Target: a lattice parameter a of 5.32 Å (tolerance 0.01 Å) for TiSiO4 (R-3m), adjusted through the pressure. Method: PBE, VASP. Within this data set, the setting takes the values 0, 2, 4 and 8 GPa only.

Starting at 0 GPa, the calculation gives 5.46 Å. The result is too high. The side of the next step is fixed by the fact that pressure usually shortens the lattice parameters, and the run at 4 GPa gave 5.39 Å.

A linear estimate based on the last two runs gives about 8.0 GPa. Of the available settings, 8 GPa is closest. It yields 5.32 Å. This is within the tolerance, and the search ends after three runs.

The complete set of runs, in the order performed, is given in the following table.

| pressure (GPa) | a (Å) |
|---|---|
| 0 | 5.46 |
| 4 | 5.39 |
| 8 | 5.32 |